**Finding the biaxial strain in the (10-10) plane that gives AlGaSbAs (R3m) a chosen density**

For AlGaSbAs (R3m), the density depends on the biaxial strain in the (10-10) plane. The search seeks a density of 4.77 g/cm³, within 0.01 g/cm³. The calculations use UPET 0.3.1 with PET-MAD-S 1.6. Runs can be made at -2, -1, 0, +1 and +2 % only.

A first calculation at +2 % yields 4.58 g/cm³.
So far the value was too low. The search moved to +1 % because stretching a crystal usually lowers its density. This run gave 4.65 g/cm³.
A straight line through the last two runs reaches the target at about -0.7 %. The nearest available setting is -1 %. It gives 4.77 g/cm³.
This is within the tolerance, and the search ended.